The aim here is to find the biaxial strain in the (010) plane at which the density of Si3GeO8 (C2/m) equals 4.54 g/cm³ to within 0.01 g/cm³. The calculations use rigid-ion Morse as implemented in LAMMPS 22 Jul 2025. Calculations are available only at 0, +0.75, +1.5 and +2.25 %.

Beginning at 0 %, the calculation returns 4.58 g/cm³. It is known that stretching a crystal usually lowers its density. Given a result that is too high, the search continued with +1.5 %, which gave 4.49 g/cm³. A straight line through the previous two results crosses the target at about +0.67 %. Taking the nearest available setting, +0.75 %, yields 4.54 g/cm³. This lies within the tolerance, and the search ends after three runs.

The following table summarises every run discussed above, listed in the order of execution.

| strain (%) | density (g/cm³) |
|---|---|
| 0 | 4.58 |
| 1.5 | 4.49 |
| 0.75 | 4.54 |